## Transverse strain of Al2Ir (antifluorite) as a function of strain along [111] under uniaxial stress

Target for Al2Ir (antifluorite): transverse strain of 0.3 %, tolerance 0.1 %. The setting varied is strain along [111] under uniaxial stress. Calculations use PBEsol in GPAW. The grid of settings is fixed at -2, -1, +1 and +2 %, so every run has to use one of these.

At +2 % the result is -0.7 %. As a crystal that is stretched in one direction usually shrinks across it, a value that is too low calls for a step toward -1 %. That run gives 0.3 %. The target is met within tolerance after two runs. No further runs.